Our task is to find, among 12 crystals that contain indium, a crystal with a minimum direct gap of 3.864 eV, within 0.100 eV. Each candidate gets its own HSE06 calculation in VASP. We take the crystal structures as relaxed beforehand with r2SCAN, and compute everything here on top of them. The mean atomic mass is known for each crystal, and we list it below:

| candidate | mean atomic mass (u) |
|---|---|
| GaInTeSe (Ima2) | 97.8 |
| AlIn2Sb3 (P3m1) | 103.7 |
| In6As5P (Cm) | 91.2 |
| Al11InO17 (P6_3/mmc) | 23.6 |
| ScAlIn2N4 (P2/m) | 44.7 |
| In2CuAgTe2Se2 (C2) | 101.8 |
| GaInAu2S4 (I-42m) | 88.3 |
| Sc3AlInN5 (R3m) | 34.7 |
| InS (I4/mmm) | 73.4 |
| ScInN2 (C2/m) | 46.9 |
| YSc2InN4 (Cmmm) | 43.7 |
| AlIn4P5 (I-4m2) | 64.1 |

Here the mean atomic mass helps us. For crystals that contain indium, earlier results show that a higher mean atomic mass mostly means a smaller minimum direct gap, so we pick candidates accordingly.

1. We begin with In2CuAgTe2Se2 and get 0.757 eV.
2. Since we're below the target, we try Sc3AlInN5, with its lower mean atomic mass of 34.7 u. It gives 2.842 eV.
3. The result is below the target, so we go for a lower mean atomic mass. With Al11InO17, at 23.6 u, we get 4.829 eV.

Look at what the three runs give us. Together with the search rule, they say the crystal we want has a mean atomic mass between 23.6 u and 34.7 u, with 3.864 eV as the aim. No candidate we have not tried yet lands in that range, so the search stops here. The nearest value belongs to Al11InO17, at 4.829 eV.